The target is a lattice parameter c of 20.494 Å for HgPSe2 (R-3m), within 0.010 Å. I varied the pressure and calculated each setting with PBE in CP2K 2026.2. At the moment the only settings I can compute are 0, 0.5, 1 and 1.5 GPa.

I started at 0 GPa. That gives 20.667 Å.

The current value is too high. The relevant fact here is that pressure usually shortens the lattice parameters. Following it, the next setting is 1 GPa. That run gives 20.499 Å. That is within the tolerance, so the search stops here.